Among 16 crystals that contain sulfur, I look for one with a minimum direct gap of 0.70 eV, allowing 0.10 eV either way. Each candidate is calculated separately with PW91 in FLEUR. Before these calculations, I relaxed the crystal structures with PBEsol.

As a guide, here is the known mean atomic mass of each candidate.

```
candidate          mean atomic mass (u)
TlBiS2 (R-3m)                     119.4
InS (Pnnm)                         73.4
Mg3ZnSeS3 (Pmm2)                   39.2
LiScS2 (R-3m)                      29.0
ZnS (zinc blende)                  48.7
LiHS (Ama2)                        13.3
ZrHfS4 (P-4m2)                     66.3
Pb3SeS2 (P-3m1)                   127.4
Pb3Te2S (I4/mmm)                  151.5
Ca2SeS (P-6m2)                     47.8
CdBiS2Cl (Pnma)                    84.2
MgZnPbS3 (P3m1)                    65.5
ZnBeS2 (P-4m2)                     34.6
SrS (rock salt)                    59.8
Cd2SnPb2S5 (R3m)                   91.8
Mg2SeS (P-4m2)                     39.9
```

Earlier results for crystals that contain sulfur show that those with a higher mean atomic mass mostly have a smaller minimum direct gap. I use this to guide my choice.

1. My first calculation is for LiScS2, and it gives 2.41 eV.
2. That is too high, so I turn to a crystal with a higher mean atomic mass: Cd2SnPb2S5, whose mean atomic mass is 91.8 u. It gives 0.64 eV.

This candidate is the one I wanted, found after two runs.